In this example we wanted to know at which share of P replaced by N the lattice parameter c of AlGa4P5 (Imm2) reached 5.509 Å, within 0.050 Å. We answered this with PBE calculations in Quantum ESPRESSO. We could only run calculations at 0, 20, 60, 80 and 100 %, so we limited the search to these settings.

Our first run was at 100 %. It gave 4.517 Å. We had started at one end of the range, and the result there was already too low. Because no setting lay further out on that side, the search could only continue in the other direction. The next run used 80 % and returned 4.693 Å. Still short of the target, we kept going in the same direction to 60 %. The result was 4.911 Å. A linear estimate from the last two runs put the target near 5 %. We used 0 %, the closest setting we could take, and obtained 5.500 Å. This was within the tolerance, so the search stopped here.